### Locating a crystal with a given volume per atom among crystals of space group P2/m

The task is to find, among 8 crystals of space group P2/m, one with a volume per atom of 32.86 Å³ within 0.80 Å³. Candidates are calculated one after another using rSCAN in VASP. Each candidate is listed below together with its mean atomic mass, which is known in advance.

```
candidate   mean atomic mass (u)
BaCaMg4As4                    57
BaCaMg4Bi4                   111
BaCaMg4Sb4                    76
Y2ScInN4                      49
BaCaMg4P4                     40
ScGa2InN4                     44
Ag3Pt                        130
ScAl2InN4                     34
```

Previous work on crystals of space group P2/m shows that a higher mean atomic mass mostly comes with a larger volume per atom, which gives us a sensible order in which to try the candidates. For ScGa2InN4, the first candidate, the calculated volume per atom is 10.70 Å³. The result is below the target, so we move to a crystal with a higher mean atomic mass. We choose BaCaMg4Bi4 (111 u), which gives 32.33 Å³. As this falls within the tolerance, the search ends with this crystal, after two runs in total.